This section determines the biaxial strain in the (111) plane at which Cs2AgBiCl6 (Fm-3m) attains a band gap of 1.724 eV, within 0.004 eV, using PBE calculations carried out in FLEUR. Before these calculations, all structures were relaxed with r2SCAN. Calculations are available at -3.6, -2.4, -1.2 and 0 % and at no other settings.

A first calculation is made at 0 % and returns 1.782 eV. The first run was placed at one end of the range of settings, and its result came out too high. Only settings on one side are left to try, so the search moves to -2.4 %, which gives 1.722 eV. That is close enough to the target of 1.724 eV, so no further run is needed.